Target: a lattice thermal conductivity at 300 K of 5.3 W/(m K) for CdSe (wurtzite), within 0.2 W/(m K), reached by adjusting the pressure. Method: PBEsol, in VASP 6.6.1. Within this protocol, a run can be made at each of 0, 1, 2 and 3 GPa, and at no setting outside this list.

We begin at 0 GPa, which yields 7.6 W/(m K). The value obtained at the extreme setting used first is too high. This leaves only the settings on one side to be examined, beginning with 2 GPa, for which the calculation gives 5.3 W/(m K). This value satisfies the tolerance, so the protocol stops at this point.